Search among 10 crystals of space group P3m1 for one with an effective hole mass of 0.23 mₑ, with a tolerance of 0.03 mₑ. The effective hole mass of each candidate is calculated in turn, with SCAN in VASP. No relaxation was part of these runs. The structures had already been relaxed with PBE.

Previous calculations give these minimum direct gaps for the candidates.

```json
[
  {"candidate": "Zn3SnO4", "minimum direct gap (eV)": 0.73},
  {"candidate": "ZnPbS2", "minimum direct gap (eV)": 1.81},
  {"candidate": "ZnSiN2", "minimum direct gap (eV)": 0.94},
  {"candidate": "Zn3CdO4", "minimum direct gap (eV)": 0.48},
  {"candidate": "GeSn2Te2Se", "minimum direct gap (eV)": 0.41},
  {"candidate": "Zn2Cd3HgTe6", "minimum direct gap (eV)": 0.39},
  {"candidate": "ScInAsN", "minimum direct gap (eV)": 0.38},
  {"candidate": "Zn5CdSeS5", "minimum direct gap (eV)": 1.65},
  {"candidate": "AlBSbAs", "minimum direct gap (eV)": 1.03},
  {"candidate": "SrCeO3", "minimum direct gap (eV)": 2.19}
]
```

For crystals of space group P3m1, past results show a larger minimum direct gap usually together with a larger effective hole mass. Candidates are picked accordingly. Starting with ZnSiN2, the result is 0.67 mₑ. Above target, so the next pick is Zn3SnO4, whose minimum direct gap, 0.73 eV, is smaller. Result: 0.89 mₑ. The result for Zn3SnO4 moved away from the target, against the rule of thumb, so minimum direct gap is not all that counts. The search goes on. With the value too high, ScInAsN comes next for its smaller minimum direct gap of 0.38 eV, and it gives 0.22 mₑ. Close enough to 0.23 mₑ. This crystal is the one, found after three runs.